Among 11 crystals that contain zirconium I want to find one with a formation energy of -1.059 eV/atom, within 0.100 eV/atom. The formation energy is computed with HSE06 in the unnamed code for one candidate after another.

From earlier calculations I already know the mean nearest-neighbour distance of each candidate:

| candidate | structure | mean nearest-neighbour distance (Å) |
|---|---|---|
| ZrNiSi2 | Pmn2_1 | 2.44 |
| ZrHfTi2N4 | Pmm2 | 2.17 |
| ZrHf2N | Cmmm | 2.23 |
| ZrPtGe2 | P4/nmm | 2.69 |
| ZrNb2VN4 | P3m1 | 2.15 |
| MgZrO3 | R-3 | 2.04 |
| Ba2ZrHfO6 | P4/mmm | 2.26 |
| Zr2TiSiO8 | Cmm2 | 1.89 |
| ZrTiSi2Ge2 | F222 | 2.63 |
| Zr5HfAl2N2 | Amm2 | 2.38 |
| ZrHfAl4 | F-43m | 2.79 |

Among crystals that contain zirconium, a larger mean nearest-neighbour distance has mostly gone with a higher formation energy in earlier results, so I let that steer the search.

To begin, I calculate ZrPtGe2 and obtain a formation energy of -0.727 eV/atom. The result is too high. The next candidate should have a smaller mean nearest-neighbour distance, so I take ZrTiSi2Ge2, with 2.63 Å, and obtain -0.496 eV/atom. With ZrTiSi2Ge2 the value went the wrong way, contrary to the rule of thumb. Clearly the mean nearest-neighbour distance does not decide everything, and the search continues. Since the value lies above the target, I choose a crystal with a smaller mean nearest-neighbour distance. This is ZrNiSi2 (2.44 Å), which gives -0.690 eV/atom. From a linear estimate based on the last two results, the target should lie near a mean nearest-neighbour distance of 2.08 Å. The closest remaining candidate is MgZrO3 (2.04 Å). It gives -3.214 eV/atom. A linear estimate from the last two runs gives a mean nearest-neighbour distance of about 2.38 Å. The closest candidate still available is Zr5HfAl2N2, at 2.38 Å, and it comes out at -1.078 eV/atom. That is within the tolerance, so this is the crystal I was looking for.